Which of 10 crystals that contain zinc has a minimum direct gap of 1.94 eV, within 0.10 eV? The minimum direct gap is calculated with r2SCAN+D3(BJ) in VASP, one candidate at a time.

The formation energy of the candidates, taken from earlier calculations, is listed below.

\begin{tabular}{lrr}
\hline
candidate & structure & formation energy (eV/atom) \\
\hline
ZnIn2S4 & R3m & -0.8140 \\
Zn2PBr & P3m1 & -0.5208 \\
MgZn2CdO4 & Amm2 & -1.8115 \\
ZnHgSe2 & P-3m1 & -0.3672 \\
Zn2In2S5 & R3m & -0.8341 \\
CdZnS2 & P3m1 & -0.8823 \\
ZnSnO2 & P4/nmm & -1.3363 \\
ZnSnTeSe & P-6m2 & -0.2299 \\
Li2MgZnF6 & P4/mmm & -2.9836 \\
ZnCdBr2Cl2 & Cm & -1.2663 \\
\hline
\end{tabular}

Earlier results for crystals that contain zinc show that those with a higher formation energy mostly have lower values of minimum direct gap. This guides the choice.

Calculated first, Zn2PBr gives 0.24 eV.

The value is too low, so ZnCdBr2Cl2 is tried next for its lower formation energy of -1.2663 eV/atom. It gives 3.98 eV.

A straight line through the last two results puts the target at a formation energy of about -0.8597 eV/atom. Of the crystals left, CdZnS2 comes nearest (-0.8823 eV/atom), and it gives 1.91 eV.

That meets the target of 1.94 eV, and the search stops after three runs.